This part of the data set asks which of 8 crystals that contain copper has a bulk modulus of 88 GPa, within 3 GPa. The bulk modulus is calculated for one candidate at a time with vdW-DF-cx in SIESTA 5.4.2.

The table below lists the formation energy of each candidate, taken from earlier calculations.

| candidate | formation energy (eV/atom) |
|---|---|
| Al3CuP2Se2 (P-4m2) | -0.58 |
| CuIr (WC type) | 0.15 |
| LuTlCu2 (Heusler) | -0.15 |
| Ba2CuO2F (R-3m) | -2.54 |
| TiZnCu2S4 (I-42m) | -0.91 |
| Zn2NiCu (Pmmm) | -0.21 |
| Al3CuP2Te2 (P-4m2) | -0.39 |
| LiLuCu2 (Heusler) | -0.03 |

Earlier results for crystals that contain copper show that those with a higher formation energy mostly have a higher bulk modulus. This guides the choice of candidates.

CuIr is calculated first, with a result of 252 GPa. The last result is too high, so a crystal with a lower formation energy is next: Ba2CuO2F, whose formation energy is -2.54 eV/atom. It gives 47 GPa. That is below the target. The next candidate therefore has a higher formation energy: TiZnCu2S4, at -0.91 eV/atom, which gives 87 GPa. The search stops here, since this crystal is the one that was looked for.